Exercise: choosing from crystals of space group F-43m by minimum direct gap

We searched among 10 crystals of space group F-43m for one with a minimum direct gap of 3.910 eV, within 0.200 eV, calculating the minimum direct gap of one candidate at a time with HSE06@PBE in GPAW 26.7.0. All crystal structures had been relaxed beforehand with PBEsol.

Before any runs were made, the mean atomic mass of every candidate was available, and the table listed it.

| candidate | mean atomic mass (u) |
|---|---|
| NaTlGeF6 | 46.0 |
| MgZnAl4O8 | 23.3 |
| MgZnAl4Te8 | 87.0 |
| ZnSO4 | 26.9 |
| CaLiNbPbO6 | 44.3 |
| Mg4TeO7 | 28.1 |
| MgZnAl4S8 | 32.4 |
| KNaGeF6 | 27.6 |
| CaSO4 | 22.7 |
| MgZnAl4Se8 | 59.2 |

Earlier data on crystals of space group F-43m showed a higher mean atomic mass mostly paired with a smaller minimum direct gap. The next candidate was chosen with this in mind. For the first candidate, MgZnAl4O8, the calculation gave 6.384 eV. The last value exceeded the target, so CaLiNbPbO6, with its higher mean atomic mass of 44.3 u, was calculated next, giving 3.872 eV. This crystal met the target within the tolerance, and the search ended after two runs.